At which biaxial strain in the (100) plane does the maximum zone-centre phonon frequency without LO shift of Nb2CN (Pmm2) reach 588 cm⁻¹, within 2 cm⁻¹? I ran SevenNet-l3i5 calculations in SevenNet 0.13.0 to find out. The settings we could run are -2, -1, 0, +1 and +2 %. Nothing in between was computed.

The first calculation, at 0 %, gives 596 cm⁻¹. The value is above the target, but one run says nothing about the slope. A second run at −1 % gives 602 cm⁻¹.

A linear estimate gives about +1.3 %. The closest available setting is +1 %, with 587 cm⁻¹. Good enough. The search ends here, after three runs in total.